Calculations with PBEsol in Quantum ESPRESSO are used to find which of 16 films that contain selenium has an ionisation energy of 3.05 eV to within 0.10 eV, treating one candidate at a time. The table below lists the mean nearest-neighbour distance of each candidate, as obtained in earlier calculations.

| candidate | crystal structure | film | mean nearest-neighbour distance (Å) |
|---|---|---|---|
| Pb2SeS(110) | P4/mmm | 9.0 Å | 2.91 |
| KTiSe2(11-20) | R3m | 3.7 Å | 2.70 |
| Zn4CdSeS4(11-20) | R3m | 5.8 Å | 2.30 |
| MnSeO3(100) | Pnma | 12.0 Å | 1.81 |
| Zn3Cd2SeS4(11-20) | R3m | 4.0 Å | 2.32 |
| ZnSe(10-10) | wurtzite | 13.8 Å | 2.40 |
| Zn3SeS2(010) | Imm2 | 11.6 Å | 2.30 |
| Pb5SeS4(010) | Immm | 11.9 Å | 2.76 |
| MgZn2Se3(010) | Imm2 | 6.1 Å | 2.41 |
| Zn3Hg2SeS4(11-20) | R3m | 7.9 Å | 2.33 |
| Cd2SeS(11-20) | R-3m | 3.9 Å | 2.51 |
| Cd2Hg2Te3Se(11-20) | P3m1 | 6.8 Å | 2.71 |
| Pb5Se4S(110) | I4/mmm | 12.1 Å | 2.86 |
| Zn5Te4Se(100) | I-4 | 18.9 Å | 2.51 |
| Zn6Te5Se(100) | C2 | 12.7 Å | 2.53 |
| Rb2Se(111) | antifluorite | 9.2 Å | 3.44 |

The choice of the next candidate is guided by earlier results for films that contain selenium, in which a larger mean nearest-neighbour distance is mostly accompanied by a lower ionisation energy. For Cd2Hg2Te3Se(11-20), the first candidate, the result is 5.39 eV. To bring the result down, a candidate with a larger mean nearest-neighbour distance is needed. The next calculation is for Rb2Se(111), with a mean nearest-neighbour distance of 3.44 Å, and gives 3.10 eV. This satisfies the tolerance, so the crystal is the one sought. The search required two runs in total.